Runs with AM05 in SIESTA 5.4.2 are used to find the pressure at which TiAl (WC type) reaches a density of states near the Fermi level of 1.135 states/eV per atom. A deviation of up to 0.005 states/eV per atom is accepted. Calculations are available only at 0, 4, 8 and 12 GPa.

The first run is at 8 GPa. It gives 1.167 states/eV per atom. The target is lower than this. To learn which way to go, a second run is made at 4 GPa. It yields 1.201 states/eV per atom.

A linear estimate gives about 11.8 GPa. The run is made at 12 GPa, as close as the settings allow. The result is 1.133 states/eV per atom. This is within the tolerance. The search ends here.